Here the goal is a Young's modulus of 251.08 GPa, to within 7.00 GPa, among 13 crystals that contain cobalt. I did the calculations one by one with MACE-MPA-0 in MACE. For each candidate, the volume per atom is known from earlier calculations and is shown below.

\begin{tabular}{lrr}
\hline
candidate & structure & volume per atom (Å³) \\
\hline
CoIr2Si6 & P-3m1 & 14.799 \\
MnCoSn2 & P2/m & 18.080 \\
CoNiRh4S8 & F-43m & 16.256 \\
Ta2Co9Mo & R3m & 11.964 \\
NbCoCuAg & Pmmm & 14.684 \\
Al2CoRu & I4/mmm & 12.655 \\
TiNbVCo9 & P4mm & 11.620 \\
FeCoPt2 & Pmmm & 13.835 \\
Al3Co & P-3m1 & 14.046 \\
FeCoNi2 & P4/mmm & 11.216 \\
Co4Ag3Pd & R-3m & 14.304 \\
CoCu3 & R-3m & 11.686 \\
ZrCo2Sn & Heusler & 15.355 \\
\hline
\end{tabular}

Earlier results for crystals that contain cobalt suggest that the Young's modulus is mostly lower when the volume per atom is larger. That guided my choice.

The first candidate is Ta2Co9Mo, and its Young's modulus comes out as 281.95 GPa.

Since the value is too high, the next choice is Al2CoRu, whose volume per atom is larger at 12.655 Å³. The result is 295.38 GPa.

That result for Al2CoRu goes against the trend, so the volume per atom alone doesn't decide it. I continued from this point. Since the value is too high, the next choice is FeCoPt2, whose volume per atom is larger at 13.835 Å³. The result is 249.26 GPa.

This is the one, and the search ends here.